This section records a search among 8 films with (100) faces for one with a surface energy of 0.78 J/m², with a tolerance of 0.05 J/m². Candidates are calculated one after another with HSE06 using VASP.

Values of the mean nearest-neighbour distance for all candidates, obtained in earlier calculations, are collected in the table below.

```
candidate        crystal structure    film  mean nearest-neighbour distance (Å)
Ta2ZnO6(100)              P4_2/mnm   4.7 Å                                1.868
K2S3(100)                   Cmc2_1  14.3 Å                                2.502
SrZnAsF(100)                P4/nmm   6.1 Å                                2.425
TaNO(100)                   P2_1/c   9.8 Å                                1.976
InAlN2(100)                 Pna2_1   8.6 Å                                1.887
Al2AsP(100)                 Pmn2_1   5.9 Å                                2.354
Ga2In3P5(100)                I-4m2   8.0 Å                                2.434
CdAg2SiTe4(100)              I-42m   6.3 Å                                2.607
```

Earlier results for films with (100) faces show that those with a larger mean nearest-neighbour distance mostly have a lower surface energy. This trend, which holds for films with (100) faces, guides the choice of candidates.

First, K2S3(100) is calculated, giving a surface energy of 0.23 J/m².

The value is too low. A crystal with a smaller mean nearest-neighbour distance is taken next, Al2AsP(100) (2.354 Å), and gives 0.86 J/m².

A linear estimate from the last two results places the target at a mean nearest-neighbour distance of about 2.373 Å. The nearest remaining candidate is SrZnAsF(100), at 2.425 Å, which yields 0.76 J/m².

Being within the tolerance, this crystal satisfies the search, and no further candidates are examined.